We ask which of 10 crystals that contain niobium has a maximum instantaneous d-shell moment of 1.898 μB, within 0.007 μB. We compute the maximum instantaneous d-shell moment for one candidate at a time with PBEsol+DMFT in w2dynamics. Structural relaxation preceded these calculations and used PBEsol. The DMFT results are for the paramagnetic state at 600 K. Previous calculations provide the maximum lasting d-shell moment for all candidates. The table below collects them.

```
candidate  structure  max. lasting moment of a d shell (μB)
HfNb3CN3       Pm-3m                                   0.11
NbAlN2          P3m1                                   0.14
NbAs         WC type                                   0.06
TaNbCo4        F-43m                                   0.23
Li3NbO4        I-42m                                   0.00
TiTaNbN3        Amm2                                   0.13
Ta3Nb2N5       P-6m2                                   0.03
Ta3NbN2         P3m1                                   0.00
Nb3Ge          Pm-3n                                   0.15
Ta3NbFe12      Im-3m                                   0.74
```

Previous results on crystals that contain niobium indicate that the maximum instantaneous d-shell moment is mostly larger where the maximum lasting d-shell moment is larger. The search relies on this trend.

The search begins with Nb3Ge. Its maximum instantaneous d-shell moment is 1.724 μB. Since the value is below the target, we try TaNbCo4, with a larger maximum lasting d-shell moment of 0.23 μB. This gives 1.746 μB. The result undershoots. A larger maximum lasting d-shell moment should help, so we take Ta3NbFe12 (0.74 μB). It returns 1.894 μB. This lies within the tolerance, so this crystal is the one looked for.